### Finding the share of C replaced by Si at which C (diamond) reaches a target density

At what share of C replaced by Si does C (diamond) reach a density of 3.31 g/cm³, within 0.05 g/cm³? Calculations with PBE in GPAW 26.7.0 can answer that, as follows. Runs can be set up at 0, 25, 50, 87.5 and 100 %, but not at any setting other than these.

At 100 % the result is 2.27 g/cm³. At an end of the range, the first value was too low. There is nothing further out to try, so the search steps inward to 87.5 %, where the value is 2.46 g/cm³.

From a straight line through the two most recent results, the target should be at about 32 %. The run at 25 %, as close as possible to that, gives 3.29 g/cm³. That counts as a match for the target, and the search is finished after three runs.